This experiment determines, with PBE in VASP, the biaxial strain in the (0001) plane at which TaVN2 (P-6) has a strain normal to the plane within 0.090 % of -0.363 %. Calculations can be carried out at the following settings only: -2, -1, +1 and +2 %.

Starting at +2 %, the calculation yields -0.805 %. The current result is too low. It is known that a crystal that is stretched in a plane usually gets thinner across it, so the search moves to -1 %, where the value is 0.468 %. On a linear estimate the target lies at about +1.0 %. Of the settings available, +1 % is nearest. It gives -0.423 %. This is within the tolerance, and the search ends.